Among 12 crystals of two elements, we are looking for a Fermi velocity of 9.79 ×10⁵ m/s, within 0.30 ×10⁵ m/s, calculating one candidate after another with BLYP in Quantum ESPRESSO. For the geometry, we relied on structures relaxed earlier with PBEsol.

Below is the mean atomic mass for every candidate, known before the search starts.

| candidate | mean atomic mass (u) |
|---|---|
| TaW2 (Fmmm) | 182.9 |
| TiS (wurtzite) | 40.0 |
| AlAg (P-3m1) | 67.4 |
| TiS (WC type) | 40.0 |
| Co3Cu (P-6m2) | 60.1 |
| CuO (P4_2/mmc) | 39.8 |
| CoRu (R-3m) | 80.0 |
| Fe2Ni (I4/mmm) | 56.8 |
| Ni3Cu (P-6m2) | 59.9 |
| InAg (P-3m1) | 111.3 |
| NiRu (P4/mmm) | 79.9 |
| FeNi (P4/mmm) | 57.3 |

Earlier results for crystals of two elements show that those with a higher mean atomic mass mostly have a higher Fermi velocity. We use this to guide the choice.

The first candidate is FeNi, and it gives 4.73 ×10⁵ m/s. To bring the value up to the target, we chose a crystal with a higher mean atomic mass, namely InAg at 111.3 u. The result is 9.99 ×10⁵ m/s. This is the one we were looking for, found after two runs.